The task is to find the pressure at which SiGe15 (Pm) has a mean nearest-neighbour distance of 2.408 Å, within 0.001 Å, using Tersoff in LAMMPS 22 Jul 2025. Calculations are available only at the following settings: 0, 1, 2 and 3 GPa.

Starting at 0 GPa, the value comes out as 2.436 Å. The result is too high, and because pressure usually brings the atoms closer together, the next setting is 2 GPa. It yields 2.416 Å. The last two runs, joined by a straight line, meet the target at about 2.8 GPa. The run at 3 GPa, the nearest available, gives 2.407 Å. The target of 2.408 Å is thus met within the tolerance, and the search stops here.